## Choice of biaxial strain in the (0001) plane for a target band gap of SrSnB2O6 (R-3)

We search for the biaxial strain in the (0001) plane that brings the band gap of SrSnB2O6 (R-3) to 5.302 eV, within 0.010 eV, using HSE06@PBE calculations in GPAW. The underlying structures come from a prior relaxation with PBE. Runs can be made at 0, +1, +2 and +3 % and at no other settings.

At 0 %, the first run yields 5.359 eV.

With the value of the first run too high at the extreme setting, the search can proceed in one direction only. It continues with +1 %, giving 5.295 eV.

This lies within the tolerance, and the search is complete.